Our question: among 11 crystals of four elements, which one has a minimum direct gap of 2.8 eV, to within 0.2 eV? Each candidate is calculated separately with PBEsol0 in VASP 6.6.1. The geometry of each crystal comes from an earlier relaxation with PBE, a separate method.

Here is the mean atomic mass of each candidate, known before the search begins.

```
candidate	structure	mean atomic mass (u)
MgCdSeS	P3m1	61.94
Ba2TiSnO6	Pmm2	53.72
Mg2VAlO6	Cc	22.25
Al2In4As3P3	P3m1	69.24
Li8SiGeO8	Amm2	15.79
ZnCdHg2S4	Cm	88.40
Ba2TiSnO6	P4/mmm	53.72
CdHgSeS	P3m1	106.01
Li8TiGeO8	Amm2	16.89
SrMgTi2O6	I4mm	30.37
Al3GaIn2N6	P3m1	38.70
```

For crystals of four elements, earlier results suggest that a higher mean atomic mass usually goes with a smaller minimum direct gap. This helps us decide which candidate to try.

1. Starting with Al2In4As3P3, we get a minimum direct gap of 1.8 eV.
2. To bring the value up toward the target, we try Ba2TiSnO6 (Pmm2), with a lower mean atomic mass of 53.72 u. The result is 4.4 eV.
3. If the mean atomic mass and the result were linked by a straight line, the target would sit at about 63.27 u. We choose MgCdSeS, whose mean atomic mass of 61.94 u is closest, and get 2.7 eV.

This lies within the tolerance, so the search ends with this crystal.